This search covers 10 crystals that contain molybdenum. The target is an elastic constant C44 of 13.98 GPa, with a tolerance of 0.50 GPa, and I calculate the candidates singly with PBE+D3(BJ) in the unnamed plane-wave code.

For each candidate, the mean nearest-neighbour distance from earlier calculations is listed below.

```
candidate   structure  mean nearest-neighbour distance (Å)
Mo2Se3S         P-3m1                                 2.49
WMoS4           P-6m2                                 2.40
WMoTe4          P-6m2                                 2.72
WMoO4           P-6m2                                 2.04
WMoSe4          P-6m2                                 2.53
TaMoTe2Se2      P-6m2                                 2.67
Mo2TeSeS2         R3m                                 2.48
TiMoS4          P-6m2                                 2.41
PtMoTe2Se2       P3m1                                 2.61
MoSeS           P-6m2                                 2.46
```

To choose the next candidate, I relied on earlier results for crystals that contain molybdenum: in these, a larger mean nearest-neighbour distance mostly comes with a higher elastic constant C44. Starting with WMoTe4, I get 30.71 GPa for the elastic constant C44. Above target, so the next candidate is WMoS4, with a smaller mean nearest-neighbour distance of 2.40 Å. It gives 20.99 GPa. Since the result is too high, I moved to WMoO4, whose mean nearest-neighbour distance is smaller at 2.04 Å. The result is 9.91 GPa. None of my three runs produced the crystal I was after. The results and the search rule place its mean nearest-neighbour distance between 2.04 Å and 2.40 Å, and no untried candidate on my list has a value there. The closest was WMoO4, with 9.91 GPa.